The Debye temperature of crystals of three elements and the search for a target value

The question is which of 10 crystals of three elements has a Debye temperature within 10.00 K of 393.10 K. Calculations with PET-OMAD-S in UPET are made for one candidate after another.

Earlier calculations give the volume per atom of every candidate. These values are collected in the table below.

```
candidate  structure  volume per atom (Å³)
AgTe2Se       I4/mmm                 25.00
W2Si3C5        I-4m2                 11.32
ZrTi2Os3       P-3m1                 15.33
LiOsO3           R3c                  9.65
PdPtSi2       Pmc2_1                 14.71
Mg3CdTe4          Pm                 33.57
LiSbS2          R-3m                 19.80
KAg3Br4        Pm-3m                 25.14
GaIn2P3        I-4m2                 23.57
V2RuW        Heusler                 13.62
```

Earlier results for crystals of three elements point to a relation between volume per atom and Debye temperature. A larger volume per atom mostly comes with a lower Debye temperature. The search is guided by this relation.

1. The first candidate is AgTe2Se. Its Debye temperature comes out as 195.83 K.
2. A result that is too low calls for a smaller volume per atom. The candidate W2Si3C5 has 11.32 Å³. It yields 394.27 K.

With this result, the target of 393.10 K is met within the tolerance. The crystal sought has thus been found.